Which of 9 crystals that contain boron has a minimum direct gap of 2.601 eV, within 0.070 eV? The minimum direct gap is calculated with PBE in CP2K 2026.2 for one candidate at a time. Geometry relaxation was done separately, with rev-vdW-DF2.

Candidates and their known mean atomic mass:

| candidate | structure | mean atomic mass (u) |
|---|---|---|
| AlB3N4 | Pmm2 | 14.4 |
| GaBP2 | P-6m2 | 35.6 |
| AlB3As4 | Pmm2 | 44.9 |
| BN | P6_3/mmc | 12.4 |
| NbBO4 | Cmmm | 28.0 |
| Al2B4PN5 | Cm | 16.5 |
| Al2B2PN3 | Pmm2 | 18.6 |
| AlB3P4 | Pmm2 | 22.9 |
| Al2B2AsN3 | Pmm2 | 24.1 |

Among crystals that contain boron, a higher mean atomic mass mostly goes with a smaller minimum direct gap, according to earlier results. The search uses this.

1. First candidate: AlB3P4. Its minimum direct gap is 0.995 eV.
2. The value is too low. BN, with a lower mean atomic mass of 12.4 u, comes next and gives 3.531 eV.
3. By a linear estimate from the last two results, the target lies at about 16.3 u in mean atomic mass. Next is Al2B4PN5 (16.5 u): 1.548 eV.
4. The last two results, joined by a straight line, place the target near a mean atomic mass of 14.3 u. AlB3N4, with 14.4 u, is closest of those left. Result: 2.650 eV.

This crystal is the one sought. Search complete.